The task is to find the biaxial strain in the (110) plane that brings the volume per atom of GaN (rock salt) to 9.541 Å³, within 0.020 Å³. Each run is a PET-OMat-S calculation in UPET. Only the settings -1.5, -0.75, 0, +0.75 and +1.5 % are open to us.

At 0 %, the first run yields 9.767 Å³.

At this point the value is too high. A known fact helps here: stretching a crystal usually gives it more volume. It points the search toward -0.75 %. The value for -0.75 % is 9.656 Å³.

Fitting a straight line to the last two runs gives about -1.53 %. So the next run is at -1.5 %. It gives 9.549 Å³.

This falls within the tolerance. No further runs are needed.